Using HSE06@PBE in GPAW, the band gap was computed candidate by candidate to find, among 16 crystals of space group R-3m, one at 5.52 eV within 0.20 eV. The crystal structures had been relaxed with r2SCAN before these calculations. Each candidate is listed below together with its known mean atomic mass.

| candidate | mean atomic mass (u) |
|---|---|
| Sr3Nb2O8 | 44.4 |
| MgGeN2 | 31.2 |
| KBiS2 | 78.0 |
| CsPt2Se3 | 126.7 |
| Cs4GeSnCl12 | 63.8 |
| MgCdO2 | 42.2 |
| LuAgO2 | 78.7 |
| Li2BrCl | 32.3 |
| LaOF | 58.0 |
| LiRhO2 | 35.5 |
| LaTlTe2 | 149.6 |
| KN3 | 20.3 |
| CsPt2Te3 | 151.0 |
| MgSiN2 | 20.1 |
| MgCN2 | 16.1 |
| RbLaS2 | 72.1 |

Candidates were chosen according to earlier findings for crystals of space group R-3m, in which a higher mean atomic mass mostly accompanied a smaller band gap.

First, 5.78 eV was obtained for MgSiN2. As the result was too high, MgGeN2 followed, with a higher mean atomic mass of 31.2 u. It gave 3.66 eV. A linear estimate based on the last two results gave a mean atomic mass of about 21.5 u. The candidate KN3, with 20.3 u, was closest and resulted in 5.39 eV. This crystal was therefore identified as the one sought, and the search ended after three runs.